Which of 11 crystals that contain chlorine has an effective electron mass of 0.391 mₑ, within 0.010 mₑ, is settled here by calculating the candidates one after another with LDA in SIESTA. Before these calculations, all structures were relaxed with r2SCAN.

From earlier calculations, the band gap is available for every candidate. These values appear in the table that follows.

| candidate | band gap (eV) |
|---|---|
| Cs3TlSn2Cl12 (P-4m2) | 2.35 |
| CsTl3Sn2Cl12 (P-4m2) | 2.20 |
| MgHCl (P6_3/mmc) | 2.65 |
| CsRbAgSbCl6 (F-43m) | 1.17 |
| Tl2SnCl6 (Fm-3m) | 2.14 |
| K3SbCl6 (Fm-3m) | 3.21 |
| CsRbAgBiCl6 (F-43m) | 1.63 |
| K3PCl6 (Fm-3m) | 2.86 |
| CsRbAgAsCl6 (F-43m) | 1.06 |
| Cs2SnCl6 (Fm-3m) | 2.42 |
| Ga4Cl7 (R-3m) | 2.83 |

As earlier results for crystals that contain chlorine show, those with a larger band gap tend to have a larger effective electron mass, which serves as a guide in choosing candidates.

The first candidate is Ga4Cl7, with an effective electron mass of 0.696 mₑ. Since the value is too high, a crystal with a smaller band gap is chosen next. This is CsRbAgSbCl6, with 1.17 eV, and it gives 0.336 mₑ. Linear estimation from the last two results gives a band gap of about 1.42 eV. Of the remaining crystals, CsRbAgBiCl6, at 1.63 eV, lies nearest, and it yields 0.352 mₑ. From a straight line through the last two points, a band gap of about 2.75 eV should meet the target. The nearest candidate left is MgHCl, at 2.65 eV, giving 0.384 mₑ. Since the result is close enough to the target of 0.391 mₑ, this is the crystal sought, found after four runs.